This search looked for the strain along [001] under uniaxial stress that brought the Fermi velocity of TiWGe2 (Pmm2) to 5.71 ×10⁵ m/s, within 0.01 ×10⁵ m/s, using WC calculations in GPAW 26.7.0. Before these calculations, all structures were relaxed with r2SCAN. The calculations could be set up only at the following settings: -2.25, -1.5, -0.75 and 0 %.

A first run was made at 0 %, giving 5.66 ×10⁵ m/s. Because the first run had already used an extreme setting and its value was too low, the search could only move in one direction. The next run used -1.5 %, which gave 5.73 ×10⁵ m/s. From the last two runs, a linear estimate placed the target near -1.07 %. The closest setting that could be used was -0.75 %, where the value was 5.71 ×10⁵ m/s. That value was close enough to 5.71 ×10⁵ m/s, and the search stopped there, having taken three runs.